This section seeks the share of In replaced by Al that brings the mean nearest-neighbour distance of In4SbAsP2 (Pmm2) to 2.6033 Å within 0.0200 Å, using a series of PET-OMat-S calculations in UPET. The set of settings at which calculations were possible is limited to 0, 25, 50, 75 and 100 %.

The search begins at 75 %, where the value obtained is 2.4749 Å. As the value is too low and the direction of change is not yet known, a further calculation is performed at 25 %. It gives 2.5518 Å. The change was in the right direction but insufficient. Continuing in the same direction, a calculation at 0 % gives 2.6469 Å. Between the adjacent settings 0 % and 25 % the result passes the target of 2.6033 Å, but neither lies within the tolerance. The nearest result is that of 0 %, namely 2.6469 Å. By linear interpolation, the target would be reached at about 11 %.